This section seeks the pressure that brings the change in volume per atom of Sc2AlP3 (P-6m2) to −4.3 % within 0.3 %, using a series of PBEsol calculations in GPAW. The set of settings at which calculations were possible is limited to 2.5, 5, 7.5 and 10 GPa.

The starting point is 7.5 GPa, for which the calculation returns −6.3 %. The value lies below the target. To establish the direction in which to proceed, a second run is made at 5 GPa, with the result −4.4 %. The result is therefore within the tolerance, and the search concludes.